The aim is to find which of 9 crystals that contain bromine has a bulk modulus of 35.98 GPa, within 0.80 GPa. The bulk modulus is calculated for one candidate at a time with PBEsol in VASP. The table lists the formation energy of each candidate, taken from earlier calculations.

| candidate | structure | formation energy (eV/atom) |
|---|---|---|
| Cs4BrCl3 | Im-3m | -1.97 |
| K2PtI3Br | Amm2 | -1.09 |
| Ca6As3BrCl2 | P31m | -1.62 |
| Na2BrCl | P4/mmm | -1.74 |
| Cs2Cd2I5Br | I4/mmm | -1.15 |
| LiBr | wurtzite | -1.66 |
| CuAgBr2 | P-4m2 | -0.35 |
| AgBr | zinc blende | -0.38 |
| Cs2CdPbBr6 | Fm-3m | -1.39 |

Among crystals that contain bromine, a higher formation energy has mostly gone with a higher bulk modulus in earlier results. The choice of candidates follows this trend.

1. K2PtI3Br is calculated first and gives 10.40 GPa.
2. Since the value is below the target, a crystal with a higher formation energy is chosen next. This is CuAgBr2 (-0.35 eV/atom), which gives 44.14 GPa.
3. On a linear estimate, the target corresponds to a formation energy of about -0.53 eV/atom. Among the candidates not yet tried, AgBr is closest with -0.38 eV/atom. Its result is 36.73 GPa.

The result matches the target of 35.98 GPa within the tolerance, so this crystal is the one sought.